Using PBEsol in GPAW, I searched for the biaxial strain in the (0001) plane at which the density of CoNiCu2 (P3m1) equals 9.414 g/cm³, within a tolerance of 0.020 g/cm³. Only the settings -2.4, -1.6, -0.8 and 0 % can be run, and no values in between.

At −1.6 %, the first calculation gave 9.534 g/cm³. With the result too high, I relied on the fact that stretching a crystal usually lowers its density. That points towards −0.8 %, which gave 9.428 g/cm³. With this result the target is met within the tolerance, after two runs.